Biaxial strain in the (0001) plane needed to reach a target maximum zone-centre phonon frequency without LO shift in GeC (wurtzite)

Using PBEsol in GPAW, we determine at which biaxial strain in the (0001) plane the maximum zone-centre phonon frequency without LO shift of GeC (wurtzite) comes to 773.08 cm⁻¹, within 1.00 cm⁻¹. For this question, results exist at -1, 0, +1 and +2 % only.

A first calculation at 0 % yields 762.88 cm⁻¹. The value is below the target. One run alone does not show the direction, so we try +2 % next and obtain 745.92 cm⁻¹. A straight line through the last two runs reaches the target at about -1.2 %. The nearest available setting is -1 %, which gives 772.40 cm⁻¹. This is close enough to 773.08 cm⁻¹ to stop, after three runs in total.